**Searching crystals that contain sulfur for a chosen maximum zone-centre phonon frequency without LO shift**

Which of 10 crystals that contain sulfur has a maximum zone-centre phonon frequency without LO shift of 246 cm⁻¹, within 6 cm⁻¹? We calculate the maximum zone-centre phonon frequency without LO shift with PBEsol in VASP, one candidate at a time. The table below collects the volume per atom of the candidates, taken from earlier calculations.

```
candidate   structure  volume per atom (Å³)
Ca2Zn2SeS3       P3m1                  25.3
Hg2SeS         P6_3mc                  27.2
Be4CdS5         I-4m2                  16.0
Hg5Se4S           R3m                  28.3
CuS          P4_2/mmc                  17.5
ZnIn2S4        spinel                  21.2
Hg4SeS3          P3m1                  26.4
ZrS2           Pca2_1                  19.4
Mn2SO          P2_1/m                  13.2
Bi3SbTe3S3         Cm                  29.6
```

Among crystals that contain sulfur, earlier results suggest that the maximum zone-centre phonon frequency without LO shift is mostly lower when the volume per atom is larger. The search makes use of this trend.

1. A first calculation for Bi3SbTe3S3 gives 228 cm⁻¹.
2. The value lies below the target. We therefore choose a crystal with a smaller volume per atom, namely Hg5Se4S (28.3 Å³), which gives 246 cm⁻¹.

Since this is close enough to 246 cm⁻¹, we have found the crystal and stop here after two runs.